# Screening crystals of space group P6_3/mmc for a given maximum zone-centre phonon frequency without LO shift

The aim is to find, among 16 crystals of space group P6_3/mmc, one with a maximum zone-centre phonon frequency without LO shift of 546.8 cm⁻¹ (tolerance 30.0 cm⁻¹). Each candidate is calculated in turn with PET-MAD-S 1.6 in UPET. The bulk modulus of each candidate is known from earlier calculations and listed below.

| candidate | bulk modulus (GPa) |
|---|---|
| GaMo2 | 193.6 |
| LaAl3C3 | 139.3 |
| Zr2RuN | 192.2 |
| ScZnAu | 101.5 |
| InCuO2 | 134.0 |
| NaAuAs | 43.1 |
| AlWN2 | 321.1 |
| Al | 86.1 |
| RuWN2 | 307.6 |
| CuAgSi | 108.0 |
| NaSiPb | 38.6 |
| Ge | 59.6 |
| CaCuN | 111.7 |
| Ti2Al3C4 | 174.1 |
| Nb3Al3C5 | 208.3 |
| NbMo2N3 | 299.0 |

The choice is guided by earlier results for crystals of space group P6_3/mmc: where the bulk modulus is higher, the maximum zone-centre phonon frequency without LO shift is mostly higher. For RuWN2, the first candidate, the result is 579.7 cm⁻¹. Since the value is too high, we pick NbMo2N3 with its lower bulk modulus (299.0 GPa) and obtain 541.4 cm⁻¹. The target, 546.8 cm⁻¹, is met within tolerance, so the search ends with this crystal after two runs.